## Control of the strain normal to the plane of ZrCu (CsCl type) through the biaxial strain in the (001) plane

Using CHGNet 0.3.0 in the chgnet package, we searched for the biaxial strain in the (001) plane at which ZrCu (CsCl type) has a strain normal to the plane of -1.2 %, within 0.2 %. Only -1.5, -0.75, +0.75 and +1.5 % are available as settings for the runs.

A first calculation at -0.75 % yields 1.2 %.

The current result is too high. Because a crystal that is stretched in a plane usually gets thinner across it, the search moved to +0.75 %, which gave -1.1 %. The search stops here, since the result matches -1.2 % within the tolerance.